## A crystal with the wanted electron affinity among sheets that contain selenium

The aim is to find, among 11 sheets that contain selenium, one with an electron affinity of 5.78 eV, within 0.05 eV. We calculate the electron affinity for one candidate at a time with rev-vdW-DF2 in VASP.

Earlier calculations have already provided the band gap for all candidates. They are:

| candidate | form | band gap (eV) |
|---|---|---|
| AlIn2Se3 | 2 layers | 1.33 |
| CrAgP2Se6 | single layer | 0.93 |
| MoSe2 | parallel, Se over Se | 1.39 |
| Hf4Se3S5 | single layer | 0.79 |
| Mg2Al2Se5 | 2 layers | 1.21 |
| BiSb3Se6 | single layer | 0.60 |
| Sc4Te5Se | single layer | 0.45 |
| WSe2 | turned 180°, Se over W | 1.32 |
| GeSn2Se6 | 2 layers | 0.19 |
| PdSeO3 | single layer | 1.05 |
| Ga3In3Se4S2 | single layer | 1.55 |

In earlier results for sheets that contain selenium, the ones with a larger band gap have mostly had a smaller electron affinity. We use this to pick the next candidate. The search begins with Sc4Te5Se, at 5.08 eV. That is too low, so next comes a crystal with a smaller band gap: GeSn2Se6, at 0.19 eV. It gives 5.77 eV. This is the crystal the search was after, found after two runs.